## Finding the thickness of a film with (111) faces at which K2S (antifluorite) reaches a target minimum direct gap

At which thickness of a film with (111) faces does the minimum direct gap of K2S (antifluorite) come to 3.22 eV, within 0.01 eV? This was determined from HSE06@PBE calculations in GPAW. The crystal structures used here had previously been relaxed with LDA. Only the settings 4.2, 8.3, 12.5 and 16.6 Å are accessible in the present set of runs.

A first calculation at 4.2 Å results in 3.01 eV. 8.3 Å was tried next, because the first run, made at the end of the range of settings, gave a value that was too low and left candidates on one side only. It gave 3.15 eV. The last step went in the right direction but not far enough, so we continued to 16.6 Å, which gives 3.22 eV. This lies within the tolerance, and the search for 3.22 eV ended after three runs.